**Selecting from crystals with the wurtzite structure by bulk modulus**

The question is which of 13 crystals with the wurtzite structure has a bulk modulus of 66.11 GPa to within 3.00 GPa. The bulk modulus is obtained candidate by candidate from SevenNet-0 calculations in SevenNet 0.13.0.

Earlier calculations provide the mean nearest-neighbour distance for each of the candidates, which we collect in the table below.

```json
[
  {"candidate": "BeSe", "mean nearest-neighbour distance (Å)": 2.248},
  {"candidate": "InAs", "mean nearest-neighbour distance (Å)": 2.680},
  {"candidate": "AlSb", "mean nearest-neighbour distance (Å)": 2.697},
  {"candidate": "MgS", "mean nearest-neighbour distance (Å)": 2.465},
  {"candidate": "BeTe", "mean nearest-neighbour distance (Å)": 2.456},
  {"candidate": "CdSe", "mean nearest-neighbour distance (Å)": 2.689},
  {"candidate": "InN", "mean nearest-neighbour distance (Å)": 2.184},
  {"candidate": "ZnS", "mean nearest-neighbour distance (Å)": 2.361},
  {"candidate": "InP", "mean nearest-neighbour distance (Å)": 2.574},
  {"candidate": "BeS", "mean nearest-neighbour distance (Å)": 2.110},
  {"candidate": "ZnTe", "mean nearest-neighbour distance (Å)": 2.677},
  {"candidate": "AlAs", "mean nearest-neighbour distance (Å)": 2.483},
  {"candidate": "BeO", "mean nearest-neighbour distance (Å)": 1.656}
]
```

Within crystals with the wurtzite structure, those with a larger mean nearest-neighbour distance have in earlier results mostly shown a lower bulk modulus, so the mean nearest-neighbour distance serves as a guide when choosing among the candidates. Beginning with InN, we find a bulk modulus of 113.83 GPa. The value is too high. A larger mean nearest-neighbour distance should help, so we take AlAs, whose mean nearest-neighbour distance is 2.483 Å, and obtain 67.40 GPa. This crystal satisfies the target of 66.11 GPa, which ends the search.